The strain along [010] under uniaxial stress that gives NiPtSiGe (P2_1/m) a chosen density

Runs with r2SCAN in VASP determine the strain along [010] under uniaxial stress at which NiPtSiGe (P2_1/m) has a density of 10.37 g/cm³, within 0.01 g/cm³. Only the settings -1.5, 0, +1.5 and +3 % are available for this search.

At 0 %, the first calculation gives 10.32 g/cm³. So far the result is too low, and stretching a crystal usually lowers its density. The next run therefore uses -1.5 % and yields 10.37 g/cm³. This lies within the tolerance, so the search stops here.